Task: find the strain along [001] under uniaxial stress at which the band gap of WSnO5 (Pm) reaches 2.03 eV, within 0.01 eV. Calculations with HSE06@PBE in GPAW 26.7.0 answer this. Before these calculations, all structures had been relaxed with PBEsol. At 0, +1.2, +2.4 and +3.6 % a run is possible, and at no other setting.

At 0 %, the first result is 2.13 eV. Already at an end of the range, the first run gave a value that is too high. That leaves settings on one side only. Next is +1.2 %, which gives 2.08 eV.

By a linear estimate, the target lies near +2.4 %. The next run uses the nearest setting, +2.4 %, and returns 2.03 eV. This lies within the tolerance. Done in three runs.